# Finding the biaxial strain in the (0001) plane at which GaInO3 (R-3) reaches a target strain normal to the plane

We want a strain normal to the plane of 0.6 % for GaInO3 (R-3), within 0.1 %. The setting to change is the biaxial strain in the (0001) plane. All runs are MACE-MPA-0 calculations in MACE 0.3.16. The available settings are -1.6, -0.8, +0.8 and +1.6 %. Runs at any other setting are not possible.

The first setting is +1.6 %. It gives -1.2 %. So far the result is too low. Because a crystal that is stretched in a plane usually gets thinner across it, the next setting is -0.8 %. It gives 0.6 %. The value matches 0.6 % within the tolerance, and no further run is needed.